This section records a search among 11 crystals that contain magnesium for one with an effective electron mass of 0.397 mₑ, within 0.010 mₑ. Each candidate was calculated in turn with r2SCAN in the unnamed plane-wave code. The structures used here were relaxed beforehand with PBE. I start from the band gaps obtained in earlier calculations, which the table below gives for each candidate.

| candidate | structure | band gap (eV) |
|---|---|---|
| MgZnSi2P4 | P2_1 | 1.777 |
| Mg3TeS2 | P3m1 | 1.865 |
| Mg4SiGeO8 | I-4 | 4.233 |
| MgZn3O4 | Cm | 1.675 |
| MgRh2O4 | spinel | 1.545 |
| Mg3ZnCd2Hg2Se8 | Cm | 1.206 |
| MgCd5O6 | P3m1 | 0.352 |
| Na4MgTe2BrCl | I4mm | 1.134 |
| Mg2Zn2Si4P5N3 | P1 | 1.454 |
| MgZnCd4O6 | P3m1 | 0.496 |
| Mg4ZnO5 | R-3m | 3.957 |

For crystals that contain magnesium, earlier results indicate that a larger band gap mostly goes with a larger effective electron mass, and I chose the candidates with this in mind.

1. A first run for MgCd5O6 gives 0.111 mₑ.
2. Too low, so I looked for a larger band gap and took Mg3TeS2 (1.865 eV). The result is 0.261 mₑ.
3. Since the result is too low, the next candidate has a larger band gap. I chose Mg4ZnO5 (3.957 eV), which gives 0.393 mₑ.

I therefore take this crystal as the answer to the search, after three runs in total.